I looked for an elastic constant C11 of 112.01 GPa, within 3.00 GPa, among 11 crystals that contain cadmium. Each candidate was calculated in turn, using CHGNet 0.3.0 in the chgnet package. Earlier calculations give the volume per atom for each candidate:

```
candidate,volume per atom (Å³)
MgCd2O3 (P3m1),15.5
CaCdCo4O8 (F-43m),11.0
LiCd (Fd-3m),19.1
MgCd3Sn4O8 (P3m1),17.1
CdAl2O4 (spinel),10.8
CdCo4HgO8 (F-43m),11.0
MgZnCd2O4 (R3m),14.7
HgCdSe2 (P-4m2),30.3
MgCd2CoO4 (R3m),14.5
CdCo4CuO8 (F-43m),10.2
CdSe (zinc blende),29.9
```

I chose by volume per atom. In earlier results for crystals that contain cadmium, crystals with a larger volume per atom mostly have a lower elastic constant C11.

1. I started with MgCd2CoO4, which gave 119.74 GPa.
2. The value was too high, so the next candidate needed a larger volume per atom. MgCd2O3 has 15.5 Å³. Its result was 111.12 GPa.

MgCd2O3 hits the target at 111.12 GPa, after two runs.